I looked for the biaxial strain in the (10-10) plane at which the maximum atomic spin moment of ScFe2 (P6_3/mmc) hits 1.58 μB (tolerance 0.01 μB), using LDA in CP2K. The structures were relaxed with PBEsol beforehand. Runs are only available at -3, -2, -1 and 0 %.

At 0 % the result is 1.64 μB.

The value from the first run, at the edge of the available settings, is too high. That leaves one direction only, and -1 % gives 1.62 μB.

A linear estimate from the last two runs points to about -3.0 %, so I ran the nearest setting, -3 %: 1.54 μB.

Drawing a straight line through the last two results gives about -2.0 %. At -2 %, the closest setting, the result is 1.59 μB.

Close enough to 1.58 μB, so that ends the search after four runs.

Every run above is in the table below, in the order it was made.

| strain (%) | max. spin moment of an atom (μB) |
|---|---|
| 0 | 1.64 |
| -1 | 1.62 |
| -3 | 1.54 |
| -2 | 1.59 |